## Searching among crystals of two elements for a prescribed refractive index

Among 10 crystals of two elements, we look for one whose refractive index comes to 3.03 within 0.02, calculating the refractive index with r2SCAN+D3(BJ)-ATM in the unnamed code for one candidate after another. For each of the candidates, the minimum direct gap has been determined in previous calculations. The values are as follows.

```
candidate	minimum direct gap (eV)
MgTe (wurtzite)	3.235
BN (zinc blende)	9.609
BaO2 (I4/mmm)	2.704
HgO (P3_221)	1.812
Li2O (antifluorite)	6.350
ZnS (zinc blende)	2.754
C5Br4 (P2_1/c)	2.087
Ga2S3 (Cc)	2.372
Rb2Se (antifluorite)	2.569
GaP (wurtzite)	1.771
```

Earlier results for crystals of two elements show that those with a larger minimum direct gap mostly have a lower refractive index. This guides the choice among the candidates.

For the first candidate, Ga2S3, the refractive index is found to be 2.35.

Since the result falls short of the target, we turn to a smaller minimum direct gap and take GaP, with 1.771 eV, which gives 3.02.

The value lies within the tolerance, so this is the crystal the search was meant to find.